Which of 12 crystals that contain tantalum had a mean nearest-neighbour distance of 2.22 Å, to within 0.02 Å, was determined by calculating one candidate at a time with r2SCAN in VASP. The known values of mean atomic mass for the candidates were:

| candidate | structure | mean atomic mass (u) |
|---|---|---|
| TaNbW2S8 | Pm | 74.83 |
| TiTaSi4 | P2_1/m | 56.86 |
| TaAl2N3O | Immm | 41.85 |
| TaNbB2 | P4/mmm | 73.87 |
| Ba2TaSbO6 | P4/mmm | 67.34 |
| TaSnS2 | P6_3/mmc | 90.94 |
| TaNbO4 | Cmmm | 56.31 |
| TaCo4W | P-6m2 | 100.09 |
| Ta2NbWC4 | P-6m2 | 85.84 |
| HfTiTa2Si4 | R3m | 87.57 |
| Ta2NbC3 | P-6m2 | 81.81 |
| Ta3Si2Ge4 | C222 | 98.84 |

The choice of candidates followed earlier results for crystals that contain tantalum, in which a higher mean atomic mass mostly came with a larger mean nearest-neighbour distance.

The first candidate, TaNbW2S8, gave a mean nearest-neighbour distance of 2.39 Å. This was too high, so a crystal with a lower mean atomic mass came next: Ba2TaSbO6, with 67.34 u. It gave 2.23 Å. This crystal met the tolerance, and the search stopped after two runs.